Calculations with PBE in VASP are used to find the biaxial strain in the (111) plane that brings the mean nearest-neighbour distance of Ni2AgSn (Heusler) to 2.646 Å, within 0.003 Å. Calculations can be done at 0, +0.8, +1.6 and +2.4 % and at no other setting.

A first calculation at 0 % yields 2.681 Å.

A value that is too high at the outermost setting leaves a single direction open. The search therefore continues with +1.6 % and obtains 2.644 Å.

With this value the target of 2.646 Å is met, and no further run is needed.